At which strain along [111] under uniaxial stress does the minimum direct gap of Ba2ZrSnO6 (Fm-3m) reach 3.77 eV, within 0.01 eV? This section answers the question with RPBE calculations in VASP. For the structure relaxation, PBE was used, which is not the method behind the values shown here. Keep in mind that the settings are fixed in advance. Only -1.5, -0.75, 0, +0.75 and +1.5 % can be used.

We start at 0 %. This gives 3.82 eV. The value is above the target. With only one run, the direction is not yet known, so we try +0.75 % next, which gives 3.77 eV. This meets the tolerance, and the search finishes.